Our aim was to identify, among 9 crystals that contain sulfur, a crystal with an elastic constant C13 of 51.8 GPa to within 2.0 GPa. Each candidate's elastic constant C13 was calculated in turn with PET-OMAD-S in UPET 0.3.1.

Previous calculations provide the volume per atom for all candidates, which are summarised in the table that follows.

| candidate | structure | volume per atom (Å³) |
|---|---|---|
| AlCdSbS4 | I-4 | 24.61 |
| SnPb2SeS2 | I4/mmm | 25.87 |
| Zn3Cd3Se5S | P3m1 | 24.63 |
| WMoS6 | P4/mmm | 24.93 |
| Al2S3 | R-3c | 17.09 |
| CuGePS | R3m | 18.44 |
| CsKS | P4/nmm | 34.59 |
| Cd5Te2Se2S | R3m | 29.74 |
| Pb4TeSeS2 | R3m | 28.20 |

Within crystals that contain sulfur, earlier results show the volume per atom and the elastic constant C13 moving in opposite directions for the most part, with a larger volume per atom mostly meaning a lower elastic constant C13, and this informed the order of the search. Our starting point was Pb4TeSeS2, for which the calculation gave 40.5 GPa. This is too low, so we turned next to a crystal with a smaller volume per atom, namely Zn3Cd3Se5S, whose volume per atom is 24.63 Å³. It gave 39.0 GPa. The calculation for Zn3Cd3Se5S did not follow the rule of thumb and led away from the target, so the volume per atom cannot be the whole story. We pressed on with the remaining candidates. Since the value lay below the target, the next candidate was CuGePS, which has a smaller volume per atom of 18.44 Å³, and its calculation returned 52.5 GPa. This is the crystal that was sought, so the search ended here after three runs.